Runs with rev-vdW-DF2 in Quantum ESPRESSO determine at which biaxial strain in the (0001) plane the effective hole mass of ZrNCl (R-3m) comes to 0.764 mₑ, within 0.009 mₑ. Only the settings -4.5, -3, -1.5 and 0 % are accessible to the calculations.

At -3 %, the first run yields 0.797 mₑ. This is too high, and one run does not show which way to go. A second run at -4.5 % gives 0.761 mₑ. The result is within tolerance, which ends the search after two runs. Exactly 0.764 mₑ corresponds, by interpolation, to about -4.38 %.